The question is what strain along [100] under uniaxial stress brings the uniaxial stress of MgZnCdO3 (Imm2) to 2.470 GPa, give or take 0.300 GPa. It is settled by PBE calculations in VASP. The choice is restricted to -3, -1.5, +1.5 and +3 %.

The search begins at -1.5 %, which gives -1.505 GPa. +1.5 % is tried next because the value so far is too low and more stretching needs more tensile stress. The result is 1.373 GPa. The last two runs, joined by a straight line, point to about +2.6 %. The run is made at +3 %, the nearest setting, and gives 2.620 GPa. That meets the target of 2.470 GPa within the tolerance, so no further runs are needed.